**Finding the biaxial strain in the (001) plane that gives La2ScAlO6 (I4/m) a chosen minimum direct gap**

For La2ScAlO6 (I4/m), I searched for the biaxial strain in the (001) plane that gives a minimum direct gap of 4.12 eV within 0.01 eV, using calculations with rSCAN in Quantum ESPRESSO. Before these calculations, I had relaxed the crystal structures with r2SCAN. Runs were possible only at 0, +1, +2 and +3 %, so I had to choose from these values.

My first run, at 0 %, gave 3.92 eV. Since I had started at one end of the range and the result was too low, I could only move in one direction. I chose +1 % next, and it gave 4.02 eV. A straight line through the last two runs reaches the target at about +2.0 %. The nearest setting I could use was +2 %, and it gave 4.12 eV. That is close enough to the target of 4.12 eV, and the search ended after three runs.

For reference, the table gives each of these runs in the sequence I ran them.

```json
[
  {"strain (%)": 0, "minimum direct gap (eV)": 3.92},
  {"strain (%)": 1, "minimum direct gap (eV)": 4.02},
  {"strain (%)": 2, "minimum direct gap (eV)": 4.12}
]
```